# Finding the shear strain between [0001] and [1-100] that gives SiC (P6_3mc) a chosen band gap

The shear strain between [0001] and [1-100] is varied until the band gap of SiC (P6_3mc), calculated with LDA in VASP 6.6.1, lies within 0.01 eV of 1.91 eV. The choice is limited to 0, +1.5, +3 and +4.5 %, since runs are possible only there.

The first run, at 0 %, gives 2.17 eV. At the first setting, which lies at one end of those available, the value is too high. It follows that the next candidate is +3 %. This run gives 2.02 eV. A linear estimate from the last two runs puts the target near +5.2 %. The closest available setting is +4.5 %, which gives 1.91 eV. The result is within the tolerance, and no further run is needed.